Using CP2K with PBE, we vary the biaxial strain in its plane for CrAsS4 (single layer) until its ionisation energy comes to 5.76 eV, within 0.01 eV. Structures used here come from earlier relaxations with r2SCAN. The available runs cover 0, +0.75, +1.5 and +2.25 % and no other settings.

At 0 %, the first result is 5.64 eV. Run one was made at the edge of the available settings. Its value was too low, which leaves settings on one side only. Setting +1.5 % comes next and gives 5.72 eV. From the last two runs, a linear estimate gives +2.25 %. At +2.25 %, the closest available setting, the result is 5.76 eV. That meets the target of 5.76 eV within the tolerance. The search ends after three runs.

Below, the runs described above are listed in the sequence in which they were made.

```
strain (%)  ionisation energy (eV)
0                             5.64
1.5                           5.72
2.25                          5.76
```